### Pressure needed for a target density in Sr2TiRuO6 (P4/mmm)

At which pressure does the density of Sr2TiRuO6 (P4/mmm) reach 5.807 g/cm³, within 0.007 g/cm³? Calculations with r2SCAN in VASP answer this. Values are available at 0, 1.5, 3 and 4.5 GPa. Other settings have no entries.

First run: at 0 GPa, 5.766 g/cm³.

The value so far is too low. Since pressure raises the density, the next run uses 3 GPa. It gives 5.854 g/cm³.

By a straight line through the last two points, the target lies at about 1.4 GPa. Nearest setting: 1.5 GPa. Result: 5.810 g/cm³.

This matches the target of 5.807 g/cm³ within the tolerance. The search stops after three runs.